The task is to find the biaxial strain in the (001) plane at which GeBiSbTe4 (C2/m) has an in-plane stress of 0.5 GPa. A deviation of 0.1 GPa is allowed. Each run uses PET-OMat-S in UPET. Only a fixed set of settings is available. These are -2, -1, +1 and +2 %.

The first setting tried is -1 %. It yields -0.5 GPa. The result so far is too low. We know that more stretching needs more tensile stress. So the next run uses +1 %. It gives 0.5 GPa. This result matches 0.5 GPa within the tolerance. So the search is complete.